The share of Pt replaced by Pd at which the lattice parameter c of CoCuPt2 (Pmmm) reaches 5.319 Å, within 0.001 Å, is sought by calculations with EAM in LAMMPS 22 Jul 2025. No settings other than 0, 6.25, 12.5 and 25 % can be used for runs.

The initial calculation is performed at 12.5 % and yields 5.327 Å.
The value exceeds the target. Since the direction is not known from a single run, a second run is made at 0 %, giving 5.319 Å.
This lies within the tolerance of the target, and the search is stopped here.